We look for the shear strain between [010] and [100] that gives HfSi (Pnma) a mean nearest-neighbour distance of 2.5442 Å, within 0.0020 Å, using PET-OMAD-S calculations in UPET 0.3.1. You may choose from 0, +1.5, +3 and +4.5 %, and no other settings are possible.

At 0 %, the first run gives 2.5684 Å. Since the starting setting was an extreme one and its result came out too high, the search can only move in one direction. Trying +1.5 % gives 2.5581 Å.

A straight line through the last two runs reaches the target at about +3.5 %. The nearest available setting is +3 %, which gives 2.5454 Å. At +3 %, with 2.5454 Å, the target of 2.5442 Å is met. The search took three runs.